For Ba4BiSb (I4mm), the mean nearest-neighbour distance is to be brought to 3.564 Å, within 0.001 Å, by choice of biaxial strain in the (001) plane. Each run is a calculation with PET-MAD-S 1.6 in UPET. The set of settings for which results can be obtained is limited to -2.4, -1.6, -0.8 and 0 %.

At 0 %, the first run yields 3.550 Å. The first run lies at a limit of the range, and its result is too low. Only one direction is left. The run at −1.6 % gives 3.559 Å. A line through the last two points meets the target at about −2.49 %. The run at −2.4 %, the nearest setting, yields 3.564 Å. The deviation from the target 3.564 Å is within the tolerance. The search ends here.